## Searching crystals of space group P-43m that contain germanium for a target transverse speed of sound

This section searches 14 crystals of space group P-43m that contain germanium for one whose transverse speed of sound is 4.7 km/s, within 0.1 km/s. Each candidate is calculated in turn with PBEsol in the unnamed plane-wave code.

The following table lists the mean nearest-neighbour distance of each candidate, taken from earlier calculations.

| candidate | mean nearest-neighbour distance (Å) |
|---|---|
| Sc4Au4GeSn3 | 2.74 |
| GeC7 | 1.64 |
| Si3Ge5 | 2.41 |
| Si5Ge3 | 2.37 |
| SiGe7 | 2.43 |
| Ti4NiPt3Ge4 | 2.48 |
| Ti4PdPt3Ge4 | 2.55 |
| Sc4Au4Ge3Sn | 2.69 |
| Ti4Ni3PtGe4 | 2.45 |
| Ti4Pt4Si3Ge | 2.53 |
| Hf4PdPt3Ge4 | 2.63 |
| Si3Ge4Sn | 2.44 |
| Si7Ge | 2.36 |
| Ti4Pt4SiGe3 | 2.54 |

Since earlier results for crystals of space group P-43m that contain germanium show that those with a larger mean nearest-neighbour distance mostly have a lower transverse speed of sound, the mean nearest-neighbour distance of each candidate offered a guide to where its transverse speed of sound would lie.

The first candidate is Ti4Pt4Si3Ge, and its transverse speed of sound comes out as 2.8 km/s.

The result is too low. Turning to a smaller mean nearest-neighbour distance, the next candidate is Si7Ge (2.36 Å), which gives 4.7 km/s.

This matches the target of 4.7 km/s, so the search stops with this crystal.